The task is to find, among 14 crystals of three elements, one whose volume per atom is 26.41 Å³ within 0.60 Å³. Candidates are calculated one by one with LAK, using VASP 6.6.1. Already available for all candidates is the mean atomic mass, listed in the following table.

\begin{tabular}{lr}
\hline
candidate & mean atomic mass (u) \\
\hline
RbKBr2 (P4/mmm) & 71.1 \\
BaMgSi (P4/nmm) & 63.2 \\
Ga2SbN (P3m1) & 68.8 \\
Na2MoO4 (spinel) & 29.4 \\
HfNiSi2 (P4/mmm) & 73.3 \\
CaSnO3 (cubic perovskite) & 41.4 \\
YInN2 (P4/mmm) & 57.9 \\
Ca2HN (P-3m1) & 23.8 \\
MgCdS2 (P-4m2) & 50.2 \\
NiSiGe (half-Heusler) & 53.1 \\
TiAl2Ni (P4/mmm) & 40.1 \\
Li8HfO6 (R-3) & 22.0 \\
CsSrF3 (R-3c) & 55.5 \\
BeCd3Se4 (P-43m) & 82.8 \\
\hline
\end{tabular}

In the search that follows, one guide is the trend seen earlier for crystals of three elements: where the mean atomic mass is higher, the volume per atom is mostly larger as well.

We begin with TiAl2Ni, which gives 14.19 Å³. Being too low, the value points to a higher mean atomic mass. Accordingly, Ga2SbN (68.8 u) is calculated next, giving 20.28 Å³. This is too low, so a crystal with a higher mean atomic mass comes next: BeCd3Se4, with 82.8 u. It gives 26.72 Å³. This crystal is the one sought, and the search ends after three runs.